# Finding the biaxial strain in the (001) plane at which Ge4TeSeS2 (Pm) has the desired minimum direct gap

Calculations with LDA, run in GPAW 26.7.0, are used to find the biaxial strain in the (001) plane that gives Ge4TeSeS2 (Pm) a minimum direct gap of 0.65 eV within 0.01 eV. The crystal structures had been relaxed beforehand with a different method, rev-vdW-DF2. Calculations are possible at -1, 0, +1 and +2 % and at no other settings.

At 0 %, the first calculation yields 0.69 eV. Since the result lies above the target and the direction is not yet known, a second run is made at +1 %, giving 0.71 eV. Since the last step went in the wrong direction, -1 % is tried next. The result is 0.65 eV. This is within the tolerance, and the search ends here.